**Screening crystals that contain tin for a target Debye temperature**

This search goes through 13 crystals that contain tin, calculating the Debye temperature of each in turn with PET-MAD-S 1.6 in UPET, until one reaches 200.2 K within 10.0 K. From earlier calculations, each candidate has a known volume per atom:

```
candidate,structure,volume per atom (Å³)
SnSb,rock salt,28.695
TiSnO3,P2_1/m,14.641
ZnBeSn2As4,I-4,23.750
InAg2Sn,Cmmm,20.944
CaSn3Te4,Pm-3m,32.448
Sr4Al3InSn4,P3m1,29.645
CsSnF3,cubic perovskite,21.132
GeSnPb2,Pmm2,35.148
Mg2GeSnP4,I-4,23.663
V5Sn,Cmmm,14.524
Cu4PdSn,F-43m,13.623
SiSn3C4,P-43m,14.465
Cu3AuSn4,C2/m,19.758
```

For crystals that contain tin, a larger volume per atom has mostly gone with a lower Debye temperature in earlier results. The choice is guided by that.

First up: Mg2GeSnP4, with a Debye temperature of 350.9 K.

With the value too high, CaSn3Te4 is tried next for its larger volume per atom of 32.448 Å³. Result: 202.9 K.

That matches the target of 200.2 K, so this is the crystal the search was looking for. Total: two runs.